### A target formation energy among crystals that contain antimony

Candidates: 8 crystals that contain antimony. Target formation energy: −0.2442 eV/atom, within 0.0200 eV/atom. Method: SevenNet-l3i5 in SevenNet, one candidate at a time.

For every candidate, the mean atomic mass is already known:

```
candidate         mean atomic mass (u)
MgTiSb2S6 (R3)                   50.81
K3SbS4 (I-43m)                   45.91
AlGa5SbN5 (Cm)                   47.28
MnNiSb (I-4m2)                   78.46
Pt4Bi7Sb (R3)                   197.08
Al3SbN2 (P3m1)                   38.45
In3Sb2As (Cc)                   110.48
TiCrNi2Sb2 (R3m)                 76.79
```

Among crystals that contain antimony, a higher mean atomic mass mostly goes with a higher formation energy. Earlier results show this. The choice of candidate follows it.

In3Sb2As is calculated first. It gives −0.1546 eV/atom.

That is too high. The next candidate has a lower mean atomic mass: TiCrNi2Sb2, at 76.79 u. It gives −0.3221 eV/atom.

The linear estimate calls for a mean atomic mass near 92.46 u. The closest remaining candidate is MnNiSb, with 78.46 u. The result is −0.2443 eV/atom.

This is the crystal sought. The search ends.